# Finding the biaxial strain in the (0001) plane that gives BaPbF6 (R-3m) a desired mean nearest-neighbour distance

We next determine the biaxial strain in the (0001) plane that gives BaPbF6 (R-3m) a mean nearest-neighbour distance of 2.165 Å, within 0.001 Å, through a series of PET-MAD-S 1.6 calculations in UPET. Runs are available at -0.8, 0, +0.8 and +1.6 % and at no other settings.

A first run at 0 % returns 2.167 Å.

The value so far is too high. Since stretching a crystal usually moves its atoms apart, the next run moved to -0.8 %, which gave 2.162 Å. We could not find a setting within the tolerance of the target. The neighbouring settings -0.8 % and 0 % give results on either side of 2.165 Å, and 0 % is the closer one at 2.167 Å. A linear estimate between them reaches the target near -0.32 %.